Which strain along the line at right angles to a shortest lattice vector under uniaxial stress gives AuBr (single layer) a band gap of 1.907 eV, within 0.006 eV? Runs with PBEsol in GPAW are used to find it. Runs are available only at 0, +1.5, +3 and +6 %.

At 0 %, the first run gives 1.885 eV. The starting setting was the most extreme one available. Its value fell short of the target. Settings on the far side do not exist, so the search moved the other way. With +3 %, the value is 1.928 eV. A linear estimate from the last two runs puts the target near +1.5 %. The closest setting is +1.5 %, which gives 1.896 eV. The result for +1.5 % lies on one side of 1.907 eV, and the result for +3 % lies on the other. No setting lies between +1.5 % and +3 %. Neither result is close enough. The nearer result belongs to +1.5 % and is 1.896 eV. A linear estimate for the target setting is about +2.0 %.